For FeCo (CsCl type), we are looking for the pressure that gives a density of 8.58 g/cm³ within 0.01 g/cm³. Each run is an EAM calculation in LAMMPS. Only 0, 1.5, 3 and 4.5 GPa are open to us as settings for the runs.

Starting from 0 GPa, we get 8.38 g/cm³.

So far the result is too low. Since pressure raises the density, we moved to 3 GPa next, and that gave 8.51 g/cm³.

From the last two points, a straight line hits the target at roughly 4.6 GPa. The closest setting on offer is 4.5 GPa, with a result of 8.57 g/cm³.

With that inside the tolerance, we can stop. The search used three runs altogether.